## Which biaxial strain in the (100) plane gives IrWO4 (Cmmm) the wanted strain normal to the plane

Runs with PBEsol in VASP 6.6.1 are used to locate the biaxial strain in the (100) plane at which the strain normal to the plane of IrWO4 (Cmmm) equals -0.29 %, within 0.05 %. Available settings for the runs: -1, -0.5, +0.5 and +1 %. No other values can be run.

First run at -0.5 %: 0.26 %.

The value is too high. A crystal that is stretched in a plane usually gets thinner across it, so the search moves to +0.5 %, which gives -0.28 %.

The target was -0.29 %, and this result is within tolerance. Done.